My aim is a crystal among 13 crystals of space group P-6m2 with a volume per atom of 16.477 Å³, give or take 0.500 Å³. I run PBE+D3(BJ) calculations in Quantum ESPRESSO 7.5 for one candidate after another.

The candidates are listed below with their known values of mean atomic mass.

\begin{tabular}{lr}
\hline
candidate & mean atomic mass (u) \\
\hline
AlB7P8 & 21.90 \\
In2SeS & 85.17 \\
LiGaSeS & 46.92 \\
GaInO2 & 54.14 \\
InSe & 96.90 \\
Ga6PN5 & 43.28 \\
K2Be2SbAs & 48.82 \\
SnSbF & 86.49 \\
InB3N4 & 25.41 \\
GaInSeS & 73.89 \\
GaBSbN & 54.08 \\
CuHgS2 & 82.06 \\
GaS & 50.89 \\
\hline
\end{tabular}

To choose the next candidate, I relied on earlier results for crystals of space group P-6m2: in these, a higher mean atomic mass mostly comes with a larger volume per atom. First I calculated GaInSeS, and the volume per atom is 25.007 Å³. Above target, so the next candidate is InB3N4, with a lower mean atomic mass of 25.41 u. It gives 11.921 Å³. Drawing a straight line through the two latest results suggests a mean atomic mass of roughly 42.29 u. The closest remaining crystal is Ga6PN5, at 43.28 u, which yields 16.806 Å³. With this result, I have found the crystal I was looking for, after three runs.